Question: which of the 10 films that contain tin has an electron affinity of 4.18 eV, within 0.10 eV? The electron affinity is calculated with WC in SIESTA 5.4.2, one candidate at a time.

The table lists the mean nearest-neighbour distance of each candidate as obtained in earlier calculations.

```
candidate       crystal structure                   film  mean nearest-neighbour distance (Å)
Cu2SnTe3(010)                Imm2                  6.4 Å                                 2.57
GeSnO4(001)                     –  8 Å, O at the surface                                 1.90
ZnSnF6(10-10)                 R-3                  7.6 Å                                 1.96
Sr2SnO4(110)                 Cmce                  7.8 Å                                 2.13
SnPbTeS(11-20)                R3m                  8.6 Å                                 2.78
GeSnTe2(110)               P4/mmm                 12.2 Å                                 2.89
MgSnN2(11-20)               P-6m2                  7.5 Å                                 2.13
Sn2Sb2Se5(010)                 Cm                  5.9 Å                                 2.67
SnSiO4(010)                  Cmmm                 12.9 Å                                 1.86
SnO2(001)                  rutile                  8.0 Å                                 2.04
```

The choice is guided by earlier results for films that contain tin, in which those with a larger mean nearest-neighbour distance mostly have a smaller electron affinity.

First, SnO2(001). Result: 6.10 eV.

Too high. Next candidate, larger in mean nearest-neighbour distance: Sn2Sb2Se5(010) (2.67 Å), with 3.67 eV.

The linear estimate for the mean nearest-neighbour distance is about 2.54 Å, and of the remaining candidates Cu2SnTe3(010) comes nearest, with 2.57 Å. It gives 4.59 eV.

No crystal found. The mean nearest-neighbour distance sought lies between 2.57 Å and 2.67 Å, as follows from the results so far and the rule guiding the search. None of the remaining untried candidates has a mean nearest-neighbour distance there. Closest value: 4.59 eV, for Cu2SnTe3(010).